## Adjustment of strain along [001] under uniaxial stress for a prescribed transverse strain of SbAs3 (Pm)

Sought: the strain along [001] under uniaxial stress that gives SbAs3 (Pm) a transverse strain of 0.03 %, within 0.01 %. All runs were made with PBEsol+D3(BJ) in SIESTA 5.4.2. No settings other than -1.6, -0.8, +0.8 and +1.6 % were considered in the calculations.

At +1.6 %, the first run yields -0.04 %.

The next run used -0.8 %, which gave 0.03 %. This setting was chosen on the side indicated by physics, since a crystal that is stretched in one direction usually shrinks across it and the preceding value was too low. The deviation from the target is within the tolerance. The search was therefore closed.